Al2Cu (antifluorite): biaxial strain in the (001) plane needed for a given density

Looking for the biaxial strain in the (001) plane that gives Al2Cu (antifluorite) a density of 4.27 g/cm³ (within 0.01 g/cm³). Using PBEsol in Quantum ESPRESSO 7.5. We can compute at -3, -2, -1 and 0 % and at no other settings.

Run 1, at −3 %, gives 4.32 g/cm³.
−1 % is next, because stretching a crystal usually lowers its density and the value so far is too high. It gives 4.22 g/cm³.
A line through the last two points hits the target near −2.0 %. Closest option is −2 %. Got 4.27 g/cm³.
Close enough to 4.27 g/cm³. Search done after three runs.